## Biaxial strain in the (10-10) plane as a control on the maximum zone-centre phonon frequency without LO shift of GaInP2 (R3m)

To determine the biaxial strain in the (10-10) plane that gives GaInP2 (R3m) a maximum zone-centre phonon frequency without LO shift of 367.8 cm⁻¹ (within 2.0 cm⁻¹), I performed calculations with GFN1-xTB in tblite. Calculations are available only at the following settings: -3.6, -2.4, -1.2 and 0 %.

I started the search at 0 %, where the value comes out as 343.9 cm⁻¹.
I began at one end of the range of settings, and the result there was too low. All remaining candidates lie on the opposite side, so the second run uses −2.4 %. It gives 366.8 cm⁻¹.
That is close enough to 367.8 cm⁻¹, and the search is complete.